## Matching a target mean nearest-neighbour distance within crystals that contain indium

This entry records a search among 12 crystals that contain indium for a mean nearest-neighbour distance of 1.6182 Å, within 0.0400 Å. I run LDA in CP2K 2026.2 for one candidate at a time. Each candidate is listed with its mean atomic mass, known beforehand.

```
candidate   structure  mean atomic mass (u)
AlGaIn2Sb4         Pm                 101.7
NaInI4           P3m1                 107.6
Al3InAs4         Amm2                  61.9
InPO4            Pnma                  35.0
ScInGe2Te5       P3m1                 104.8
InAlN2          I-42d                  42.5
Ga2InN3          P3m1                  49.4
AlGaIn2As4        R3m                  78.3
GaInTeSe     P4_2/mcm                  97.8
Al3InAs4        P-43m                  61.9
Zn2GaInNi4       Pmmm                  68.8
Zn2GaIn3O8         Cm                  48.1
```

For crystals that contain indium, earlier results suggest that the mean nearest-neighbour distance is mostly larger when the mean atomic mass is higher. I pick the next candidate with this in mind.

For ScInGe2Te5, the first candidate, I get 2.8653 Å. To bring the value down I go to a lower mean atomic mass: InPO4 at 35.0 u gives 1.6232 Å. This is the crystal I was looking for.